On the pressure needed for a given minimum direct gap in LiI (rock salt)

The question here is the pressure at which LiI (rock salt) attains a minimum direct gap of 4.838 eV, within 0.010 eV, and it is answered by calculations with PBEsol in Quantum ESPRESSO. Runs could be performed at 0, 1.5, 3 and 6 GPa and at no other settings.

To begin with, a run at 0 GPa gives 4.348 eV. With the first run placed at the extreme end of the range and its result too low, the search could only move in one direction. 1.5 GPa was therefore tried next, giving 4.616 eV. By a linear estimate from the last two runs, the target lies at about 2.7 GPa. At 3 GPa, the nearest setting available, the value is 4.800 eV. Going further in the same direction, a run at 6 GPa gives 4.832 eV. The result falls within the tolerance, which concluded the search.